**Matching a desired electronic permittivity within crystals of three elements**

Among 14 crystals of three elements, the one with an electronic permittivity of 11.907, within 0.400, was sought. The electronic permittivity was calculated for one candidate at a time with PBEsol in VASP 6.6.1. For each candidate, the band gap is known from previous calculations and is shown in the table below.

| candidate | band gap (eV) |
|---|---|
| HfZnN2 (R-3m) | 1.54 |
| MgSO4 (I-4) | 5.67 |
| VInO4 (I4_1/amd) | 2.53 |
| HfPdSi (half-Heusler) | 0.71 |
| Hf3TiO8 (P-4m2) | 2.32 |
| SnSiO4 (P2_12_12) | 2.47 |
| YSc3O6 (R3) | 4.25 |
| Sr3AsCl3 (Pm-3m) | 1.48 |
| HfGeO4 (P2/c) | 3.57 |
| Cs2PdCl6 (Fm-3m) | 1.40 |
| LuYF6 (Fm-3m) | 6.42 |
| Ti2N2O (Cc) | 1.39 |
| CdHF (half-Heusler) | 2.00 |
| LiAlTe2 (I-42d) | 2.24 |

Earlier results for crystals of three elements show that those with a larger band gap mostly have a lower electronic permittivity. This relation was used to guide the choice of candidates.

1. The first candidate is YSc3O6, whose electronic permittivity was calculated as 4.585.
2. As the value fell short of the target, Ti2N2O, whose band gap is smaller at 1.39 eV, was calculated next and gave 12.121.

The calculation for Ti2N2O gave 12.121, which satisfies the target of 11.907, after two runs in total.